**Finding the thickness of a film with (0001) faces at which AlGaO3 (R-3) reaches a target electron affinity**

Which thickness of a film with (0001) faces gives AlGaO3 (R-3) an electron affinity of 3.034 eV? We accept results within 0.010 eV. The calculations use VASP 6.6.1 with PBE. The available settings are 4.5, 8.9, 13.4 and 17.9 Å. Runs at any other setting are not possible.

The first run, at 8.9 Å, gives 3.085 eV. We are above the target. To find the direction, we also run at 13.4 Å. This gives 3.033 eV. This meets the target. The search is over after two runs.